Which of 10 crystals that contain yttrium has a band gap of 1.81 eV, within 0.10 eV? We calculate the band gap for one candidate at a time with AM05 in Quantum ESPRESSO. The crystal structures were relaxed with PBEsol before these calculations.

The mean atomic mass is already known for each candidate:

```
candidate  structure  mean atomic mass (u)
LaYTa2O8          C2                 59.81
Y5AlAs6        P-6m2                 76.75
NaYSe2          R-3m                 67.46
LaY2Se3         Immm                 92.27
YScAlInN4         Cm                 41.46
Ca2Y2As2C      P-6m2                 59.97
YGaInN3           Cm                 52.58
Y3AlN4         P-43m                 43.72
YSe             Immm                 83.94
LaYNb2O8          C2                 45.13
```

For crystals that contain yttrium, earlier results link the two properties. Those with a higher mean atomic mass mostly have a smaller band gap. The next candidate is chosen on this basis. We start with YSe. It gives 0.00 eV. This falls short. The next candidate, LaYTa2O8, has a lower mean atomic mass of 59.81 u. Its result is 3.95 eV. Linear estimate: a mean atomic mass of about 72.88 u. Nearest remaining candidate: Y5AlAs6 (76.75 u). Result: 0.00 eV. The last two results give a linear estimate: a mean atomic mass of about 68.99 u. Of the candidates left, NaYSe2 is closest, at 67.46 u. It gives 1.76 eV. This is the crystal the search looked for.